### Biaxial strain in the (001) plane as a control parameter for the volume per atom of GaAgHg2Te4 (I-42m)

This section determines which biaxial strain in the (001) plane brings the volume per atom of GaAgHg2Te4 (I-42m) to 32.530 Å³ within 0.030 Å³, using r2SCAN in VASP. Calculations are available only at -2.25, -1.5, -0.75 and 0 %.

The first run, at 0 %, gives 33.051 Å³.

So far the value is too high. It is known that stretching a crystal usually gives it more volume. The next run accordingly used -1.5 % and obtained 32.718 Å³.

A straight line through the previous two results crosses the target at about -2.35 %. Taking the nearest available setting, -2.25 %, yields 32.534 Å³.

With this result inside the tolerance, the search is complete.

For reference, the runs described above are listed below in the sequence in which they were made.

```
strain (%)  volume per atom (Å³)
0                         33.051
-1.5                      32.718
-2.25                     32.534
```